Finding the share of In replaced by Ga that gives MgZn2In2O6 (R3m) the mean nearest-neighbour distance I want

Which share of In replaced by Ga brings the mean nearest-neighbour distance of MgZn2In2O6 (R3m) to 1.9507 Å, within 0.0020 Å, can be answered with PBEsol calculations in VASP, and that is what was done here. Only 0, 25, 50, 75 and 100 % are available as settings for the runs.

The first run, at 50 %, gives 1.9664 Å. The result lies above the target, and a second run at 0 % is needed to see which way the value moves. It comes out at 2.0056 Å. Drawing a straight line through the two most recent points puts the target near 70 %, so the next run is at 75 %, the closest setting available, and it yields 1.9560 Å. The direction was right, but the step was too small. Going further, to 100 %, yields 1.9516 Å. The result is within the tolerance, which ends the search after four runs.